### Selecting a crystal by maximum zone-centre phonon frequency without LO shift from among crystals that contain molybdenum

Among 12 crystals that contain molybdenum, we look for one whose maximum zone-centre phonon frequency without LO shift lies within 20 cm⁻¹ of 714 cm⁻¹. The calculations use MACE at the MACE-MPA-0 level, one candidate at a time. For all candidates, the mean atomic mass is available in advance:

| candidate | mean atomic mass (u) |
|---|---|
| Nb5Mo3 (P4/mmm) | 94 |
| AlCuMo (Imma) | 62 |
| Ti2MoSnO8 (Immm) | 37 |
| RuMo (R-3m) | 99 |
| W2Mo2Si7Ge (Pm) | 69 |
| Cr2Mo5 (Fmmm) | 83 |
| WMoSi2Ge2 (P4mm) | 80 |
| MoPb2 (P6_422) | 170 |
| Y6MoO12 (R-3) | 43 |
| Ta3Co7Mo3 (R3m) | 96 |
| Cd6Mo (Fm-3m) | 110 |
| MnMoAsP (P3m1) | 64 |

For crystals that contain molybdenum, earlier calculations indicate that a lower maximum zone-centre phonon frequency without LO shift mostly accompanies a higher mean atomic mass. The candidates are ranked accordingly. The first candidate is Cr2Mo5, with a calculated maximum zone-centre phonon frequency without LO shift of 266 cm⁻¹. As the value falls short of the target, a crystal with a lower mean atomic mass is chosen next. This is Ti2MoSnO8, at 37 u, and the result is 716 cm⁻¹. With this result inside the tolerance, the crystal sought has been found.